The task is to find which of 16 crystals that contain antimony has a band gap of 1.00 eV, give or take 0.07 eV. Each candidate is calculated in turn with mBJ, using VASP. The crystal structures used here had been relaxed beforehand with a different method, PBEsol. We already know the mean atomic mass of all candidates. The table lists it.

```
candidate	mean atomic mass (u)
Al2GaSb3 (Imm2)	81.49
Ge2Sb2Te3S2 (Cm)	92.86
GeSb2Te2Se2 (Imm2)	104.18
Al2GaInSb2As2 (Pm)	78.98
Al2SbP (R3m)	51.67
AlGaIn4Sb2As4 (C2)	91.60
Al3GaSb4 (Pm)	79.71
Ga3In3Sb3AsP2 (Pm)	87.98
Al3In3Sb4As2 (Cm)	88.52
Na3Li3Sb2 (P-6m2)	41.66
AlCdSbS4 (I-4)	55.63
AlSbP2 (Cm)	52.67
Ti2TlSbO6 (Amm2)	51.79
GeBiSbSe4 (I-4m2)	102.75
Al4SbAsP2 (Pm)	45.82
AlGaSbP (Pmm2)	62.36
```

For crystals that contain antimony, earlier results suggest a useful rule: where the mean atomic mass is higher, the band gap is mostly smaller. This helps decide which candidate to try. We start with AlSbP2. Its band gap is 0.00 eV. This is too low, so the next candidate should have a lower mean atomic mass: Na3Li3Sb2, with 41.66 u. It gives 1.95 eV. A straight line through the last two results puts the target at a mean atomic mass of about 47.02 u. Of the candidates left, Al4SbAsP2 comes nearest (45.82 u), and it gives 1.18 eV. A linear estimate from the two latest results suggests a mean atomic mass of roughly 46.79 u. Among those not yet tried, Al2SbP is nearest, with 51.67 u. Its result is 1.05 eV. That result lies within the tolerance, which makes this crystal the one being sought. The search ends after four runs.